Which of 14 crystals that contain yttrium has an effective electron mass of 0.47 mₑ, within 0.03 mₑ? I worked through them one at a time with LDA calculations in CP2K 2026.2. The structures were relaxed beforehand with PBEsol, not with the method used for these values. I collected the minimum direct gap of the candidates from earlier calculations in this table:

| candidate | structure | minimum direct gap (eV) |
|---|---|---|
| YAlIn2N4 | P3m1 | 0.840 |
| YSc4In2N7 | Cm | 0.785 |
| Y6AlInN8 | P-42m | 0.623 |
| YSc2Al3N6 | C2 | 1.591 |
| YSc2In3N6 | C2 | 1.651 |
| Y3Sc2B3N8 | Pm | 0.933 |
| Y3AlGaN5 | Cm | 1.299 |
| YSc2Ga2N5 | I-4m2 | 1.824 |
| YSc2AlO6 | R3 | 4.384 |
| YAlGa2N4 | P-42m | 2.226 |
| Na5YSe2S2 | P2_1 | 2.487 |
| YSc2B3N6 | C2 | 2.203 |
| LaY3O6 | Cm | 4.113 |
| YSc2Ga3N6 | C2 | 1.666 |

For crystals that contain yttrium, earlier results show that those with a larger minimum direct gap mostly have a larger effective electron mass, so I used that to guide the choice. First I calculated YSc2B3N6 and got 0.84 mₑ. This is too high, so a crystal with a smaller minimum direct gap is next: Y3AlGaN5, with 1.299 eV. It gives 0.32 mₑ. Linearly, the last two results point to a minimum direct gap of about 1.560 eV. The nearest remaining crystal is YSc2Al3N6 with 1.591 eV. It comes out at 0.34 mₑ. To bring the value up, YSc2Ga2N5 is chosen for its larger minimum direct gap (1.824 eV). Result: 0.81 mₑ. A linear estimate from the last two results gives a minimum direct gap of roughly 1.655 eV, so I went with YSc2In3N6 (1.651 eV), the closest left, and got 0.20 mₑ. That is too low. The next candidate has a larger minimum direct gap. It is YSc2Ga3N6, at 1.666 eV, and it gives 0.46 mₑ. That matches 0.47 mₑ, so this is the crystal I was after, found in six runs.